The task is to find which of 9 crystals that contain indium has a shear modulus of 12.2 GPa, to within 3.0 GPa. The shear modulus is calculated for one candidate at a time with MACE-MPA-0 in MACE 0.3.16. The table below lists the formation energy of every candidate, as obtained in earlier calculations.

| candidate | formation energy (eV/atom) |
|---|---|
| Ga3In5Pt4 (P-43m) | -0.4954 |
| LiLaIn6 (P4/mmm) | -0.3066 |
| Al2GaIn2As5 (R3m) | -0.3329 |
| AlIn5Pt3 (P3m1) | -0.5257 |
| Y4Sc2AlInN8 (P1) | -1.3789 |
| ZnAl3In (P-1) | 0.1076 |
| Ga4InN5 (I-4) | -0.3965 |
| InAu2 (I4/mmm) | -0.1626 |
| In3Cu4Sn (Pmm2) | 0.0322 |

Among crystals that contain indium, a higher formation energy has generally gone with a lower shear modulus in earlier results, and the search is steered accordingly.

We began with Y4Sc2AlInN8, which gives 96.5 GPa. Being too high, this points towards a higher formation energy. The candidate LiLaIn6, with a formation energy of -0.3066 eV/atom, gives 18.1 GPa. From the last two results, a linear estimate puts the target at a formation energy of roughly -0.2259 eV/atom. Among those left, InAu2 is nearest with -0.1626 eV/atom. It yielded 16.0 GPa. The straight line through the two latest results meets the target at a formation energy of about 0.0980 eV/atom. Among the remaining crystals ZnAl3In, with 0.1076 eV/atom, is closest, and its result is 12.5 GPa. This crystal meets the requirement, and no further candidates need checking.